Search over strain along [010] under uniaxial stress for a target density of ZnSiN2 (Pna2_1)

The aim was to find the strain along [010] under uniaxial stress at which the density of ZnSiN2 (Pna2_1) reached 4.82 g/cm³, within 0.01 g/cm³. Each run was a PBE+D3(BJ) calculation in SIESTA 5.4.2. No runs were possible at settings other than -1.5, 0, +1.5 and +3 %.

A first run was made at 0 %, giving 4.89 g/cm³.

At this point the result was too high. It is known that stretching a crystal usually lowers its density, so the search moved to +3 %. This gave 4.82 g/cm³.

This met the target within the tolerance. In all, two runs were made.